We determine, through calculations with PBEsol in VASP 6.6.1, the biaxial strain in the (001) plane at which the density of GeO2 (rutile) equals 6.232 g/cm³ within 0.020 g/cm³. Runs were possible at -1.2, 0, +1.2 and +2.4 % and at no other settings, which limits the question to these points.

The first run, at +1.2 %, gives 6.043 g/cm³. The value so far was too low. Because stretching a crystal usually lowers its density, the next run used 0 %, which gave 6.144 g/cm³. Following a linear estimate of about -1.0 % from the last two runs, we take the closest available setting, -1.2 %, which gives 6.245 g/cm³. This meets the target of 6.232 g/cm³ within the tolerance, and the search stops.